Using SIESTA with LDA, the density is calculated for one candidate at a time, to find which of 17 crystals of space group P-62m has a value of 9.86 g/cm³, within 0.40 g/cm³.

The following table gives the mean atomic mass of all candidates, which is known beforehand.

| candidate | mean atomic mass (u) |
|---|---|
| TiCoGe | 59.81 |
| NaLi2Te3 | 69.94 |
| YAlPd | 74.10 |
| BaNaP | 63.76 |
| NbMnB | 52.88 |
| TaN | 97.48 |
| Al2Ir | 82.06 |
| Mg6Te3SeS2 | 55.98 |
| Ni6Si2B | 46.57 |
| Mg6SeS5 | 32.09 |
| ScB5P6 | 23.74 |
| Na2Nb3TeS6 | 53.72 |
| Na5LiTe6 | 73.96 |
| ZrRuP | 74.42 |
| PdPtSi | 109.86 |
| InB5P6 | 29.56 |
| Na5LiSe6 | 49.64 |

For crystals of space group P-62m, previous calculations suggest that a higher mean atomic mass usually goes together with a higher density. The search made use of this trend.

For the first candidate, BaNaP, the calculated density is 3.95 g/cm³. The value is too low. The next choice is therefore TaN, which has a higher mean atomic mass of 97.48 u, and its result is 14.70 g/cm³. A straight line through the two latest results points to a mean atomic mass near 82.30 u. The remaining candidate closest to this is Al2Ir (82.06 u). The calculation yields 9.64 g/cm³. This is within the tolerance of the target, so this crystal is the one that was looked for.